Using r2SCAN in GPAW, we calculate the band gap of 14 crystals that contain gallium one at a time until one reaches 4.05 eV, within 0.20 eV. The geometries were taken from an earlier relaxation with PBEsol, a method different from the one used here.

The mean atomic mass is already known for every candidate and is listed below:

<table>
<tr><th>candidate</th><th>mean atomic mass (u)</th></tr>
<tr><td>Al2GaF9 (P-3m1)</td><td>24.6</td></tr>
<tr><td>Al2GaInSb4 (P3m1)</td><td>90.7</td></tr>
<tr><td>GaCu6Sn (Pmm2)</td><td>71.2</td></tr>
<tr><td>Ga2In2AsP3 (Pmm2)</td><td>67.1</td></tr>
<tr><td>CaGa2 (I4_1/amd)</td><td>59.8</td></tr>
<tr><td>Al2GaSb3 (Cc)</td><td>81.5</td></tr>
<tr><td>AlGa3O6 (Cm)</td><td>33.2</td></tr>
<tr><td>Ga3SbN4 (P-43m)</td><td>48.4</td></tr>
<tr><td>YScGaN3 (I4mm)</td><td>40.9</td></tr>
<tr><td>GaInAsN (R3m)</td><td>68.4</td></tr>
<tr><td>Y3Ga2InN6 (Cm)</td><td>50.4</td></tr>
<tr><td>Ga3AlN4 (P3m1)</td><td>36.5</td></tr>
<tr><td>GaB2P3 (P3m1)</td><td>30.7</td></tr>
<tr><td>GaAl3N4 (P-43m)</td><td>25.8</td></tr>
</table>

Earlier results for crystals that contain gallium show that those with a higher mean atomic mass mostly have a smaller band gap, and we use this to guide the choice of the next candidate.

CaGa2 is calculated first, and its band gap is 0.00 eV. Since the result is below the target, we turn to a crystal with a lower mean atomic mass, namely Al2GaF9 (24.6 u). It gives 7.17 eV. The linear estimate from the last two results is a mean atomic mass of roughly 39.9 u. Among those left, YScGaN3, at 40.9 u, is nearest, and its calculation gives 1.04 eV. On a straight line through the last two points, the target corresponds to a mean atomic mass of about 32.9 u. We therefore take AlGa3O6, whose mean atomic mass of 33.2 u is the closest left, and obtain 3.41 eV. Drawing a straight line through the last two results, we expect the target near a mean atomic mass of 31.1 u. The closest remaining candidate is GaB2P3 (30.7 u), which yields 0.18 eV. This goes against the rule of thumb, since GaB2P3 lands further from the target. Other things than the mean atomic mass matter too, and the search carries on. Since the result is below the target, we turn to a crystal with a lower mean atomic mass, namely GaAl3N4 (25.8 u). It gives 4.04 eV. That is the answer: GaAl3N4, with a value of 4.04 eV, meets the target of 4.05 eV, found after six runs.